The question is which of 11 crystals that contain niobium has a formation energy of -0.42 eV/atom, within 0.07 eV/atom. We calculate the formation energy one candidate at a time with PBE in CP2K.

Here is the known mean atomic mass for every candidate.

| candidate | mean atomic mass (u) |
|---|---|
| NbMo3N4 (P-6m2) | 54.60 |
| Li2NbSbO6 (R-3) | 32.45 |
| Nb3As3I2Br (Cm) | 93.02 |
| Na3NbH6O7 (R3) | 16.47 |
| Ta2Nb3P5 (Amm2) | 79.55 |
| NbSi2 (Fddd) | 49.69 |
| TiNbNi2Si4 (P2/m) | 46.31 |
| NbVO4 (I4_1md) | 34.64 |
| HfNb3 (P2/m) | 114.30 |
| TaNb2VC2 (Cm) | 73.62 |
| TiNbRu2 (Heusler) | 85.73 |

Earlier results for crystals that contain niobium show that a higher mean atomic mass mostly goes with a higher formation energy. We use that to guide the choice. The first candidate is Nb3As3I2Br, and its formation energy comes out at -0.30 eV/atom. The result is above target, so a lower mean atomic mass is called for. TiNbRu2 has 85.73 u and comes out at -0.46 eV/atom. So this is the one, and the search ends here.